Find the pressure for which the elastic constant C44 of Cu3Pt (Cu3Au type) is 93.09 GPa, to within 0.60 GPa. The elastic constant C44 comes from PBEsol calculations in VASP. The available settings are 0, 1.5, 3 and 4.5 GPa. There are no runs at any other setting.

We start at 0 GPa. That gives 91.20 GPa. We started at one end of the settings and landed too low. So the search continues on the only side left, with 3 GPa, giving 97.55 GPa. A straight line through the last two runs reaches the target at about 0.9 GPa. The nearest available setting is 1.5 GPa, which gives 94.37 GPa. So the target of 93.09 GPa is bracketed by the neighbours 0 GPa and 1.5 GPa, yet both fall outside the tolerance. That ends the search with no setting found. 1.5 GPa is closest, giving 94.37 GPa. On a straight line between the two, the target would sit at about 0.9 GPa.

Here are all the runs from above, in the order they were done.

| pressure (GPa) | C44 (GPa) |
|---|---|
| 0 | 91.20 |
| 3 | 97.55 |
| 1.5 | 94.37 |